vdW-DF-cx calculations with SIESTA 5.4.2 locate the biaxial strain in the (0001) plane giving KBrO3 (R3m) a mean nearest-neighbour distance of 1.968 Å (tolerance 0.001 Å). Calculations are available only at 0, +1.2, +2.4 and +3.6 %.

The run at 0 % returns 1.954 Å. The value is too low. Since stretching a crystal usually moves its atoms apart, the next setting is +1.2 %, which gives 1.959 Å. From a straight line through the last two points, the target lies near +3.4 %. The run at +3.6 %, closest to it, yields 1.968 Å. This meets the target: +3.6 % gives 1.968 Å, after three runs in total.